Mean nearest-neighbour distance of HfGeO4 (I4_1/a) as a function of pressure

The aim is to set the pressure so that HfGeO4 (I4_1/a) reaches a mean nearest-neighbour distance of 1.8206 Å, to within 0.0020 Å. Calculations with PBEsol in VASP are used for this. We can only run the calculations at 0, 5, 10 and 20 GPa.

The first run is at 0 GPa. It gives 1.8364 Å.
The current value is too high. It is known that pressure usually brings the atoms closer together. This points towards 5 GPa, which gives 1.8277 Å.
A straight line through the last two runs reaches the target at about 9.1 GPa. The nearest setting available is 10 GPa. It gives 1.8196 Å.
That lies within the tolerance. The search is complete after three runs.